# Selection among crystals that contain zinc by band gap

Among 11 crystals that contain zinc, one with a band gap of 0.725 eV to within 0.100 eV is sought. Candidates are calculated one after another, using LDA in FLEUR MaX-R8.1. Geometries were taken from a prior relaxation with PBEsol.

The mean atomic mass of each candidate is already known and is listed below.

```
candidate          mean atomic mass (u)
Li2Zn2AsP (P-4m2)                  41.8
ZnO (wurtzite)                     40.7
Ba2ZnWO6 (Fm-3m)                   62.0
MgZnPI (P3m1)                      61.9
BaZnCl2F2 (R-3m)                   51.9
MgZn3Se2S2 (P3m1)                  55.3
LiZnPS4 (I-4)                      33.1
Zn4Ni3Ag (Cmmm)                    68.2
Zn3Ga2Hg3 (Amm2)                  117.2
VZn2Ge (P4/mmm)                    63.6
Hf4ZnSn (C2/m)                    149.7
```

Earlier results for crystals that contain zinc show that those with a higher mean atomic mass mostly have a smaller band gap. This guides the choice of candidates.

Starting with LiZnPS4, the calculated band gap is 2.507 eV. As the result lies above the target, Zn4Ni3Ag is chosen next for its higher mean atomic mass of 68.2 u. It yields 0.000 eV. Joining the two latest results by a straight line gives a mean atomic mass of roughly 58.0 u for the target. Among those left, MgZn3Se2S2, with 55.3 u, lies nearest. Its result is 1.361 eV. A linear estimate from the last two results puts the target near a mean atomic mass of 61.3 u. The nearest remaining candidate is MgZnPI (61.9 u), which yields 0.678 eV. This lies within the tolerance, which identifies this crystal as the one sought.